Calculations with revPBE in Quantum ESPRESSO 7.5 were performed for one candidate at a time, to identify which of 10 crystals of three elements has a band gap of 3.051 eV within 0.100 eV. All crystal structures were relaxed beforehand with PBEsol.

Known values of the mean atomic mass for the candidates are as follows.

| candidate | mean atomic mass (u) |
|---|---|
| Zn2PI (R3m) | 72.16 |
| WMoO6 (P4mm) | 46.97 |
| Ta3AlRu8 (R3m) | 114.87 |
| SrAu2As2 (P4/nmm) | 126.28 |
| Mn2CoNi5 (Pmmm) | 57.78 |
| Mg3ZnO4 (Cmmm) | 25.29 |
| CoIrSi2 (P2_1) | 76.83 |
| Ta3AlNi8 (R3m) | 86.61 |
| MgHgTe2 (P-4m2) | 120.02 |
| ZnHgS2 (P3m1) | 82.52 |

Earlier results for crystals of three elements show that those with a higher mean atomic mass mostly have a smaller band gap. This trend guided the choice of candidates.

Starting with Ta3AlRu8, the band gap comes out as 0.000 eV.

The result is too low. The next candidate, WMoO6, has a lower mean atomic mass (46.97 u) and gives 0.262 eV.

The value lies below the target. Mg3ZnO4, whose mean atomic mass is lower at 25.29 u, was calculated next and gives 3.551 eV.

The search ended without a match. From the results obtained and the selection rule, the target crystal is expected to have a mean atomic mass between 25.29 u and 46.97 u, but none of the untried candidates falls in this interval. The closest value was obtained for Mg3ZnO4, at 3.551 eV.